Biaxial strain in the (001) plane required for a target in-plane stress in Ga3InSbN3 (Cm)

Task: find the biaxial strain in the (001) plane at which the in-plane stress of Ga3InSbN3 (Cm) reaches 1.77 GPa, within 0.20 GPa. Calculations with r2SCAN in VASP answer this. Permitted settings for the runs are -2.4, -1.2, +1.2 and +2.4 %. Intermediate values are not available.

The search begins at −2.4 %, with a result of −2.08 GPa. The current value is too low, and more stretching needs more tensile stress. The search therefore moves to −1.2 %. The result there is −1.04 GPa. The last two runs, joined by a straight line, meet the target at roughly +2.0 %. The next run is at +2.4 %: 1.91 GPa. The target is met within the tolerance, which ends the search.